Screening crystals of space group Cmmm by formation energy

The search covers 14 crystals of space group Cmmm. Target: a formation energy of −1.820 eV/atom, within 0.070 eV/atom. Each candidate is calculated in turn, with RPA@r2SCAN in VASP 6.6.1. The geometries are r2SCAN-relaxed. Each candidate's mean atomic mass is listed below. No calculation is needed for it.

```
candidate  mean atomic mass (u)
AlMo                      61.47
InMoO4                    45.79
VAl                       38.96
AuPt3                    195.55
RuSiO4                    32.19
NbAl                      59.94
Ti4CN3                    30.69
RuGeO4                    39.62
SrNi2O3                   42.17
SrCu2O3                   43.78
TaAl                     103.97
NiCu3                     62.33
Ti2SiGe                   49.11
TaNb                     136.93
```

The choice is guided by earlier results for crystals of space group Cmmm. There, a higher mean atomic mass usually means a higher formation energy. The search starts with Ti2SiGe. The result is −0.431 eV/atom. The value lies above the target. A candidate with a lower mean atomic mass is needed. RuSiO4, at 32.19 u, gives −1.854 eV/atom. This crystal fits the requirement. No further candidates are needed.